To find a crystal with a transverse speed of sound of 1.489 km/s, within 0.100 km/s, among 14 crystals of four elements, the candidates are calculated successively with PET-MAD-S 1.6 in UPET 0.3.1.

The table below lists the volume per atom of each candidate, taken from earlier calculations.

| candidate | structure | volume per atom (Å³) |
|---|---|---|
| TaW2MoSi8 | P2/m | 13.55 |
| HfTi2CN2 | P3m1 | 10.51 |
| Sr2VAlO6 | Fm-3m | 10.93 |
| Hf2Ti3NbN6 | C2/m | 10.50 |
| ZnCdSn6Te8 | I4/mmm | 30.85 |
| Cu2HgSnSe4 | I-4 | 24.74 |
| Cu2HgPbS4 | I-42m | 22.19 |
| Na2TiMoO6 | P4/mmm | 11.46 |
| CdHg2Te2S | P3m1 | 32.05 |
| AlGa3InSb5 | R3m | 30.22 |
| Cd10Te8SeS | Pm | 33.50 |
| Cd2SnPb2S5 | R3m | 23.56 |
| GaIn2As2P | P3m1 | 25.65 |
| Zr3Mo3C2N4 | P3m1 | 11.51 |

Among crystals of four elements, a larger volume per atom has in earlier results mostly gone together with a lower transverse speed of sound. The search draws on this tendency.

For ZnCdSn6Te8, the first candidate, the calculation yields 1.814 km/s. This result is too high, so a crystal with a larger volume per atom is taken next: Cd10Te8SeS, with a volume per atom of 33.50 Å³. It gives 1.511 km/s. With this value, the crystal meets the target of 1.489 km/s and the search is complete after two runs.